**Search for a target Young's modulus among crystals of space group Cm that contain sulfur**

Among 13 crystals of space group Cm that contain sulfur, one with a Young's modulus of 68.0 GPa within 1.0 GPa is sought. Candidates are calculated one after another using Stillinger-Weber in LAMMPS.

The volume per atom of every candidate is known from earlier calculations and is given in the following table.

| candidate | volume per atom (Å³) |
|---|---|
| Zn4CdSe2S3 | 22.0 |
| Cd2HgSeS2 | 25.9 |
| ZnCd4Se3S2 | 25.4 |
| Zn4TeS3 | 22.2 |
| Cd7HgS8 | 24.9 |
| Zn2CdHgS4 | 22.2 |
| Hg5SeS4 | 25.7 |
| Zn4Hg4Se3S5 | 23.5 |
| Cd7Te5SeS | 31.6 |
| ZnCd4Te2Se2S | 28.3 |
| Cd6Te2SeS3 | 28.1 |
| Cd3Hg2Te3S2 | 30.0 |
| Zn3HgTeS3 | 23.1 |

For crystals of space group Cm that contain sulfur, previous results show a lower Young's modulus in most cases where the volume per atom is larger. This relation directs the search.

The search begins with Cd7HgS8, whose Young's modulus comes out as 97.2 GPa.

This is too high, so a crystal with a larger volume per atom is taken next: Cd7Te5SeS, whose volume per atom is 31.6 Å³. It gives 59.2 GPa.

Joining the two latest results by a straight line gives a volume per atom of roughly 30.0 Å³ for the target. Among those left, Cd3Hg2Te3S2 (30.0 Å³) is nearest, and its result is 56.9 GPa.

The result for Cd3Hg2Te3S2 moved away from the target, contrary to the rule of thumb, so the volume per atom does not determine the outcome alone. The search continues. As the result falls short of the target, the next candidate has a smaller volume per atom. This is Cd6Te2SeS3, at 28.1 Å³, which gives 74.8 GPa.

By a linear estimate, the target corresponds to a volume per atom of about 28.8 Å³. ZnCd4Te2Se2S, whose volume per atom of 28.3 Å³ is nearest among the remaining candidates, yields 67.5 GPa.

This crystal is therefore the one sought, and the search ends.